We search 11 crystals that contain platinum for a density of 20.10 g/cm³. The tolerance is 0.40 g/cm³. Candidates are calculated one after the other with PBEsol in the unnamed plane-wave code.

The table lists the mean atomic mass of each candidate, which is already known.

| candidate | structure | mean atomic mass (u) |
|---|---|---|
| PdPt3Te2Se2S4 | P1 | 102.75 |
| PtRhSi | half-Heusler | 108.69 |
| Ca2TiPtO6 | I4/m | 41.91 |
| MnPtSn | half-Heusler | 122.91 |
| Ca2LiPt | R3m | 70.54 |
| FeNi4Pd2Pt | Pmm2 | 87.32 |
| FeCo6Pt | Cmcm | 75.57 |
| TaAlPt2 | P4/mmm | 149.52 |
| Cu3Pt | I4/mmm | 96.43 |
| AuPtSn8 | C222 | 134.17 |
| InPt7 | Fm-3m | 185.05 |

Among crystals that contain platinum, those with a higher mean atomic mass mostly have a higher density, according to earlier results. The search uses this trend.

We start with PtRhSi. It gives 12.32 g/cm³.

Since the value is too low, we try InPt7. Its mean atomic mass of 185.05 u is higher. The result is 19.88 g/cm³.

This is the crystal sought. In total, two runs were made.